At which biaxial strain in the (11-20) plane does the band gap of InTlB2O6 (R-3) come to 2.239 eV, within 0.006 eV? This is determined with r2SCAN in VASP 6.6.1. No settings other than -3, -2, -1 and 0 % were considered in the runs.

Starting at 0 %, a value of 2.117 eV is obtained. Since the value at the extreme setting was already too low, the search is limited to the settings on one side. -1 % is tried next and gives 2.163 eV.

The target is estimated at about -2.7 % by a straight line through the last two points. A run at -3 %, the nearest available setting, gives 2.241 eV. The target of 2.239 eV is met within the tolerance, and the search is stopped.

For reference, the runs are collected below in chronological order.

```
strain (%)	band gap (eV)
0	2.117
-1	2.163
-3	2.241
```